Among 13 films that contain sodium, one with an ionisation energy of 6.3 eV, within 0.1 eV, is sought. Each candidate gets a separate PBE calculation in GPAW. Earlier calculations provide these band gaps for the candidates:

| candidate | crystal structure | film | band gap (eV) |
|---|---|---|---|
| NaMnF4(001) | P2_1/c | 5.6 Å | 2.30 |
| NaFeF3(110) | Cmcm | 6.0 Å | 0.35 |
| Na4MgTe2Cl2(100) | I4/mmm | 11.8 Å | 1.43 |
| NaGe2N3(110) | Cmc2_1 | 15.1 Å | 1.96 |
| NaGeN(11-20) | P6_3mc | 6.2 Å | 0.89 |
| Na4H3F(110) | P4/mmm | 9.6 Å | 3.44 |
| NaC(110) | I4_1/acd | 4.8 Å | 3.69 |
| NaAgBrCl(11-20) | R3m | 8.3 Å | 2.43 |
| Na3BrCl2(11-20) | P-6m2 | 6.0 Å | 4.00 |
| KNaCl2(11-20) | R-3m | 4.3 Å | 4.56 |
| Na3HF2(001) | C2/m | 12.7 Å | 3.88 |
| Na2ClF(110) | P4/mmm | 8.0 Å | 4.97 |
| NaS(10-10) | P-62m | 11.1 Å | 0.27 |

The choice draws on earlier results for films that contain sodium: there, a larger band gap usually comes with a higher ionisation energy. The first run, on NaGeN(11-20), yields 3.2 eV. Too low, so the search moves to a larger band gap and takes KNaCl2(11-20) (4.56 eV), which yields 6.2 eV. This crystal is the one sought, and the search ends.